Among 11 crystals that contain tin, we looked for one with a minimum direct gap of 0.851 eV, within 0.100 eV. The minimum direct gap was calculated with r2SCAN in VASP 6.6.1, candidate by candidate.

Earlier calculations gave the volume per atom of each candidate. The table lists them.

<table>
<tr><th>candidate</th><th>volume per atom (Å³)</th></tr>
<tr><td>BaSrTiSnO6 (Pmmm)</td><td>13.087</td></tr>
<tr><td>Ba3Ta2SnO9 (P6_3/mmc)</td><td>16.434</td></tr>
<tr><td>Hf3SnPb2O9 (P4/mmm)</td><td>13.931</td></tr>
<tr><td>Sn4Se7S (C2)</td><td>32.034</td></tr>
<tr><td>MgAg2SnSe4 (I-42m)</td><td>27.367</td></tr>
<tr><td>SrCaHfSnO6 (F-43m)</td><td>13.434</td></tr>
<tr><td>Be2GeSnSb4 (I-4)</td><td>26.874</td></tr>
<tr><td>Be2GeSnAs4 (I-4)</td><td>21.052</td></tr>
<tr><td>KLaSn2O6 (I-42m)</td><td>13.285</td></tr>
<tr><td>Ti2SnO6 (C2)</td><td>17.727</td></tr>
<tr><td>Hf3SnS8 (P2)</td><td>21.958</td></tr>
</table>

Earlier results for crystals that contain tin showed a pattern. Those with a larger volume per atom mostly had a smaller minimum direct gap. This guided the choice.

Be2GeSnAs4 was calculated first. The minimum direct gap was 1.223 eV.

This was too high. We picked Be2GeSnSb4, with a larger volume per atom of 26.874 Å³. The result was 0.483 eV.

From the last two results, a straight line pointed to a volume per atom near 23.979 Å³. We took Hf3SnS8, whose volume per atom was 21.958 Å³. It gave 0.835 eV.

The crystal matched the target. We stopped here.